Finding the thickness of a film with (010) faces at which Zn4SeS3 (Cm) reaches a target electron affinity

At which thickness of a film with (010) faces does the electron affinity of Zn4SeS3 (Cm) reach 3.534 eV, within 0.020 eV? Runs with PBEsol in VASP answer this. The choice is limited to 3.8, 5.8, 7.7 and 9.6 Å, since calculations are possible at these settings and at no others.

The first run, at 3.8 Å, gives 3.158 eV. The opening run, at the extreme setting, gave a value below the target. That leaves settings on a single side, and 5.8 Å came next, with a result of 3.468 eV. Still short of the target in the right direction, the search continues at 9.6 Å. It gives 3.589 eV. The results at 5.8 Å and 9.6 Å bracket the target. A run at 7.7 Å gives 3.529 eV. Since the result is within the tolerance, the search ends.